### Which pressure gives Ga2GeTe4 (R-3m) the lattice parameter a we want?

Calculations with LDA, run in CP2K, are used here to find the pressure that brings the lattice parameter a of Ga2GeTe4 (R-3m) to 3.8622 Å within 0.0040 Å. Runs are possible at 0, 1.5, 3 and 4.5 GPa, and at no other settings.

The first run, at 0 GPa, gives 3.9136 Å.

It is well established that pressure usually shortens the lattice parameters. Given that the current value is too high, 3 GPa is the natural next choice, and it yields 3.8621 Å.

That meets the target: at 3 GPa, the value is 3.8621 Å, after two runs in all.